We look among 9 crystals that contain bismuth for one with a minimum direct gap of 1.432 eV, to within 0.100 eV. Each candidate is calculated separately with HSE06 in VASP 6.6.1. Structural relaxation was done separately, with PBE, ahead of the calculations reported here.

Each candidate's mean atomic mass is known beforehand and appears in the table below.

| candidate | structure | mean atomic mass (u) |
|---|---|---|
| TaBiO4 | Pbcn | 76 |
| InFe2BiO6 | R3 | 53 |
| TiZnBi2O6 | Amm2 | 63 |
| LuTa2BiSe8 | Cm | 115 |
| PbBiClO2 | Cmcm | 97 |
| LiScBi2O7 | C2 | 53 |
| NaLaBiI | P4/mmm | 124 |
| Al3BiO6 | R3 | 39 |
| Zr4Co4BiSb3 | P-43m | 98 |

Earlier results for crystals that contain bismuth show that those with a higher mean atomic mass mostly have a smaller minimum direct gap. We use this to guide the choice of the next candidate.

The first candidate is LiScBi2O7, and its minimum direct gap comes out at 1.927 eV.

Too high. We move to a crystal with a higher mean atomic mass, namely TiZnBi2O6 (63 u), which gives 4.267 eV.

The result for TiZnBi2O6 moved away from the target, against the rule of thumb, so mean atomic mass is not all that counts. The search continues. Since the value is too high, the next choice is NaLaBiI, whose mean atomic mass of 124 u is higher. It yields 0.218 eV.

The last two results, joined by a straight line, indicate a mean atomic mass of about 106 u. The next candidate is therefore Zr4Co4BiSb3, whose mean atomic mass of 98 u is closest, and the calculation gives 1.472 eV.

Zr4Co4BiSb3 meets the target with 1.472 eV.